**Reaching a chosen minimum optical phonon frequency in AlCuO2 (P6_3/mmc) by adjusting the strain along [0001] under uniaxial stress**

We determine the strain along [0001] under uniaxial stress at which the minimum optical phonon frequency of AlCuO2 (P6_3/mmc) reaches 66.4 cm⁻¹ within 2.0 cm⁻¹, using PBEsol calculations in Quantum ESPRESSO. Within this study, simulations are restricted to -4.5, -3, -1.5 and 0 %.

The first run, at 0 %, gives 74.5 cm⁻¹. An initial calculation at the limit of the range gave a value above the target. Only settings in one direction are therefore left, and -3 % follows with 54.8 cm⁻¹. Next comes -1.5 %, the setting closest to the linear estimate of about -1.2 %. It gives 66.1 cm⁻¹. This lies within the tolerance of the target, so the search ends after three runs.